Out of 13 films with (110) faces, which one has a minimum direct gap of 1.90 eV, to within 0.10 eV? I calculated the candidates one by one with PBE in CP2K.

Here is the mean nearest-neighbour distance for each candidate, taken from earlier calculations:

| candidate | crystal structure | film | mean nearest-neighbour distance (Å) |
|---|---|---|---|
| GaCuSe2(110) | I-42d | 5.9 Å | 2.404 |
| SiO2(110) | rutile | 9.0 Å | 1.746 |
| AgInTe2(110) | I-42d | 9.1 Å | 2.792 |
| SnO2(110) | I-42d | 8.3 Å | 1.970 |
| InSb(110) | – | 9 Å, Sb at the surface | 2.865 |
| HfSnS4(110) | Imma | 10.4 Å | 2.478 |
| Hg3Te2Se(110) | – | 14 Å, Se at the surface | 2.776 |
| NaLiCl2(110) | – | 7 Å, Na at the surface | 2.543 |
| AlSb(110) | zinc blende | 17.6 Å | 2.691 |
| LiCuCl2(110) | – | 7 Å, Cu at the surface | 2.331 |
| In2AsP(110) | – | 8 Å, As at the surface | 2.566 |
| YPbPSe(110) | P4/mmm | 5.9 Å | 2.805 |
| BAs(110) | zinc blende | 11.8 Å | 2.061 |

For films with (110) faces, earlier results show that those with a larger mean nearest-neighbour distance mostly have a smaller minimum direct gap. That helps decide which candidate to try next. The first candidate is Hg3Te2Se(110), with a minimum direct gap of 0.16 eV. That is too low, so the next candidate should have a smaller mean nearest-neighbour distance: BAs(110), with 2.061 Å. It gives 1.30 eV. This is too low. Going to a smaller mean nearest-neighbour distance leads to SiO2(110), at 1.746 Å, which gives 3.38 eV. Drawing a straight line through the last two points, the target corresponds to a mean nearest-neighbour distance near 1.970 Å. The nearest remaining crystal is SnO2(110) (1.970 Å), which gives 1.37 eV. At this point there is nothing left to try. The rule we used, together with the values already in hand, puts the mean nearest-neighbour distance of the wanted crystal between 1.746 Å and 1.970 Å, with 1.90 eV as the aim. None of the untried candidates has a value in that range. For reference, SnO2(110) came closest at 1.37 eV.